# Biaxial strain in the (001) plane needed for the target band gap of SiGe5N8 (I-4)

This report tracks a search for the biaxial strain in the (001) plane that brings the band gap of SiGe5N8 (I-4) to 2.031 eV within 0.009 eV, using PBEsol in VASP 6.6.1. The available settings are limited to -0.5, 0, +0.5 and +1 %.

At +1 %, the first run gives 1.973 eV. Result of the first run: too low, at the end of the range of settings. The search therefore continues on the one remaining side, with 0 %, which gives 2.093 eV. A linear estimate from the last two runs puts the target near +0.52 %. We run at +0.5 %, the closest available setting, and get 2.034 eV. The result meets the target of 2.031 eV within tolerance, and the search is complete.